The search covers 14 films that contain indium and looks for a band gap of 0.501 eV, allowing 0.070 eV. Candidates are calculated singly with PBEsol, using VASP.

Earlier calculations already provide the mean nearest-neighbour distance for every candidate, and these values are collected in the following table.

| candidate | crystal structure | film | mean nearest-neighbour distance (Å) |
|---|---|---|---|
| MgAlInO4(11-20) | R3m | 4.9 Å | 1.901 |
| In3SbP2(010) | Imm2 | 12.9 Å | 2.583 |
| InAlN2(11-20) | P3m1 | 8.3 Å | 1.919 |
| Al6In(100) | C2/m | 14.2 Å | 2.787 |
| GaIn2As3(100) | Imm2 | 6.3 Å | 2.517 |
| In5SbP4(11-20) | R3m | 4.2 Å | 2.517 |
| In5SbAs4(11-20) | R3m | 4.4 Å | 2.612 |
| InAg(11-20) | WC type | 7.9 Å | 2.807 |
| InNi(110) | CsCl type | 6.6 Å | 2.630 |
| Ga2InAs2P(100) | I-4m2 | 4.0 Å | 2.387 |
| AlInBSb3(010) | Cm | 8.3 Å | 2.422 |
| In2Ni3Sb2(001) | C2/m | 5.0 Å | 2.539 |
| GaIn4P5(100) | Imm2 | 4.1 Å | 2.412 |
| Ga2In3Sb5(100) | C2 | 20.1 Å | 2.743 |

For films that contain indium, a larger mean nearest-neighbour distance has mostly been found together with a smaller band gap in earlier results. The search uses this to decide which candidate to calculate next.

1. The first candidate is MgAlInO4(11-20), whose band gap comes out as 1.730 eV.
2. This is too high, so the next candidate should have a larger mean nearest-neighbour distance. The choice is GaIn4P5(100), whose mean nearest-neighbour distance is 2.412 Å, and it gives 1.699 eV.
3. Since the result lies above the target, a crystal with a larger mean nearest-neighbour distance is taken next: InAg(11-20), at 2.807 Å, which gives 0.000 eV.
4. A linear estimate based on the last two results points to a mean nearest-neighbour distance of about 2.691 Å, so Ga2In3Sb5(100), whose mean nearest-neighbour distance of 2.743 Å is nearest among those left, is calculated next. It gives 0.535 eV.

Since the result lies within the tolerance around the target of 0.501 eV, this crystal is the one sought, and the search is complete.